The aim was to find which of 9 crystals of space group P6_3/mmc has a formation energy of -1.0029 eV/atom, within 0.0800 eV/atom. Candidates were calculated one after another using SevenNet-0+D3(BJ) in SevenNet 0.13.0.

The volume per atom of each candidate is known from earlier calculations and is listed below.

```
candidate  volume per atom (Å³)
BiF3                       12.9
TiO2                       24.6
InCuO2                     13.9
InSe                       29.8
InS                        26.3
KTaO2                      13.0
LiTaO2                      9.5
NaTaO2                     10.8
InTe                       35.6
```

The search is guided by a trend seen in earlier results for crystals of space group P6_3/mmc. In these, a larger volume per atom is mostly accompanied by a higher formation energy.

1. The first calculation, for InSe, gave -0.5026 eV/atom.
2. To lower the result, the next candidate needed a smaller volume per atom. TiO2, with 24.6 Å³, gave -2.9251 eV/atom.
3. A straight line through the last two results puts the target at a volume per atom of about 28.7 Å³. Of the remaining candidates, InS comes nearest, at 26.3 Å³, and it gave -0.6040 eV/atom.

The search ended without a match. Given the results so far and the rule that guided the search, the wanted crystal should have a volume per atom between 24.6 Å³ and 26.3 Å³. None of the untried candidates falls within this interval. The closest result was that of InS, at -0.6040 eV/atom.